**A crystal with a target Young's modulus among crystals of three elements**

The aim is to find which of 16 crystals of three elements has a Young's modulus of 62 GPa, within 10 GPa. The Young's modulus is calculated for one candidate at a time, with PET-OMAD-S in UPET.

The candidates are listed below together with their mean nearest-neighbour distance. Each value is taken from earlier calculations.

| candidate | mean nearest-neighbour distance (Å) |
|---|---|
| LuTlTe2 (R-3m) | 3.11 |
| W2SeO9 (Cmmm) | 1.84 |
| HfW2N3 (P-3m1) | 2.16 |
| Bi8Se3S (P3m1) | 2.99 |
| CdAg5Pb2 (Pmm2) | 2.90 |
| HfNbB2 (Pmn2_1) | 2.15 |
| MgCd2Se3 (P3m1) | 2.60 |
| BaSrBi6 (P4/mmm) | 3.52 |
| Al4CuAg (P4/mmm) | 2.52 |
| Cd7SeS6 (R3m) | 2.53 |
| Si3GeC2 (C222) | 2.00 |
| LiIn2Ir (Heusler) | 2.79 |
| Ge4SnPb (I-4m2) | 2.57 |
| AlB2P3 (Imm2) | 2.03 |
| ScAl3N4 (Pm-3m) | 2.09 |
| CaFe2As2 (I4/mmm) | 2.45 |

Among crystals of three elements, a larger mean nearest-neighbour distance mostly goes with a lower Young's modulus, as earlier results show. The search uses this to choose the next candidate.

The first candidate, LuTlTe2, gives 44 GPa.

Being below the target, this calls for a candidate with a smaller mean nearest-neighbour distance. Bi8Se3S, at 2.99 Å, gives 38 GPa.

The result for Bi8Se3S moved away from the target, against the rule of thumb. The mean nearest-neighbour distance is therefore not all that counts. A result that is too low calls for a smaller mean nearest-neighbour distance. The candidate CdAg5Pb2 has 2.90 Å. It yields 49 GPa.

Since the result is too low, MgCd2Se3 is chosen next for its smaller mean nearest-neighbour distance of 2.60 Å. It yields 37 GPa.

The rule of thumb fails for MgCd2Se3, whose result moved away from the target. The mean nearest-neighbour distance does not determine everything. Being below the target, this calls for a candidate with a smaller mean nearest-neighbour distance. Al4CuAg, at 2.52 Å, gives 90 GPa.

Since the result is too high, Ge4SnPb is chosen next for its larger mean nearest-neighbour distance of 2.57 Å. It yields 57 GPa.

The result meets the target of 62 GPa within the tolerance. This crystal is the one sought, and the search ends after six runs.